### Adjustment of strain along [110] under uniaxial stress to obtain a prescribed volume per atom for VAl3 (I4/mmm)

This section describes a search for the strain along [110] under uniaxial stress that brings the volume per atom of VAl3 (I4/mmm) to 14.673 Å³, with a tolerance of 0.030 Å³. All runs use r2SCAN+D3(BJ)-ATM in the unnamed plane-wave code. Only the settings 0, +1.5, +3 and +4.5 % are available for runs.

Starting at +4.5 %, the first result is 14.774 Å³. So far the result is too high. It is known that stretching a crystal usually gives it more volume. The search is therefore moved to +3 %, and 14.611 Å³ is obtained. A setting within the tolerance is not found. The results for the adjacent settings +3 % and +4.5 % lie on either side of the target of 14.673 Å³, each outside the tolerance. Of the two, +3 % is closer, at 14.611 Å³. The target is estimated to be reached at about +3.6 % by a straight line between them.